Calculations with PET-MAD-S 1.6 in UPET 0.3.1 are used to search 9 crystals of four elements. The target is a bulk modulus of 166 GPa, with a tolerance of 4 GPa. One candidate is calculated at a time. Each candidate's mean nearest-neighbour distance is available from earlier calculations. These values appear in the table that follows.

```
candidate           mean nearest-neighbour distance (Å)
LuCuPF (R3m)                                      2.269
Hf2Te2H3F (Fmmm)                                  2.185
Cd2Si2AsP3 (C2)                                   2.345
Ta2NbWC4 (R3m)                                    2.208
Sr4AlIn3Sn4 (P3m1)                                3.038
Cd2HgSeS2 (Cm)                                    2.567
YAlGa2N4 (P-42m)                                  1.976
Ga4InAsP4 (R3m)                                   2.387
Cd2CuAuPb2 (F222)                                 2.873
```

Earlier results suggest a rule that holds for crystals of four elements. Where the mean nearest-neighbour distance is larger, the bulk modulus is mostly lower. We follow this rule in choosing candidates. The first candidate is LuCuPF. Its bulk modulus comes out as 106 GPa. This is too low. The next candidate should have a smaller mean nearest-neighbour distance. We take YAlGa2N4, with a mean nearest-neighbour distance of 1.976 Å. It gives 166 GPa. The result matches the target of 166 GPa. This crystal is the one sought.